Target: a minimum direct gap of 1.807 eV for Al2GaInN4 (Cm), within 0.004 eV. Parameter: biaxial strain in the (001) plane. Method: PBE in VASP. Calculations are available only at the following settings: -1.6, -0.8, 0, +0.8 and +1.6 %.

The search starts at 0 %, with a result of 1.786 eV. The value lies below the target. To fix the direction, a further run at +1.6 % is made. It gives 1.733 eV. A straight line through the last two runs reaches the target at about -0.63 %. The nearest available setting is -0.8 %, which gives 1.806 eV. This is within the tolerance, and the search ends.